## Screening films that contain nickel by maximum atomic spin moment

Using PBEsol in VASP 6.6.1, we calculate the maximum atomic spin moment of 13 films that contain nickel one at a time until one reaches 2.7 μB, within 0.1 μB. All structures here are relaxed beforehand with PBE. The next table collects the density of states near the Fermi level for each candidate, as found in earlier calculations.

```
candidate	crystal structure	film	DOS within 0.2 eV of the Fermi level (states/eV per atom)
FeNi(010)	P4/mmm	7.2 Å	1.284
Fe2CoNi(001)	Cmcm	4.1 Å	0.935
NiPt2Mo(100)	–	9 Å, Ni at the surface	1.178
MnNi2Ge(110)	Heusler	8.2 Å	0.669
Fe3Ni2(0001)	R-3m	4.1 Å	1.210
CdNiSe2(11-20)	R3m	8.2 Å	0.779
Co3NiCu2(100)	C2/m	8.3 Å	1.357
Fe3CoNiPd(010)	Amm2	5.6 Å	1.131
CrNiTe2(11-20)	P-3m1	8.0 Å	0.767
MnFe2Ni(110)	Pmmm	4.1 Å	1.133
MnNi2Ge2(001)	Cmcm	14.9 Å	0.580
MnNiSb(110)	half-Heusler	10.4 Å	0.370
Ni2PdPt(110)	Pmmm	8.7 Å	1.693
```

Among films that contain nickel, a higher density of states near the Fermi level mostly goes with a smaller maximum atomic spin moment, according to earlier results. This guides our next pick.

1. The first candidate is Fe2CoNi(001). It gives 2.9 μB.
2. That is too high, so we turn to a crystal with a higher density of states near the Fermi level: Fe3CoNiPd(010), with 1.131 states/eV per atom. It gives 3.0 μB.
3. Against the rule of thumb, Fe3CoNiPd(010) leaves us further from the target, which shows the limits of the density of states near the Fermi level as a guide. Since the value lies above the target, we move to a higher density of states near the Fermi level and take Fe3Ni2(0001), at 1.210 states/eV per atom. It yields 2.8 μB.

This crystal meets the requirement, and we end the search.